This part of the data set records a search for the biaxial strain in the (0001) plane that brings the static permittivity of ZrS2 (CdI2 type) to 40.1, to within 0.2, using calculations with PBE+D3(BJ) in VASP. Runs can be carried out at -2.4, -1.6, -0.8 and 0 % and at no other settings.

A first calculation at −0.8 % returns 37.4. Being too low, this first value calls for a second run to find the direction. At −2.4 % the result is 40.1. That result lies close enough to the target of 40.1, and no further runs were needed.